### Finding the biaxial strain in the (001) plane for a target band gap in La4ZnHgSe8 (I-4)

We look for the biaxial strain in the (001) plane at which La4ZnHgSe8 (I-4) has a band gap of 1.38 eV. A deviation of up to 0.01 eV is accepted. The calculations use PBE in VASP. We can run calculations at the following settings only: -2, -1, 0, +1 and +2 %.

The first run is at 0 %. It gives 1.47 eV. This is too high. With one run, the right direction is unknown. The second run uses -2 %. Its result is 1.38 eV. The result lies within the tolerance. The search took two runs in total.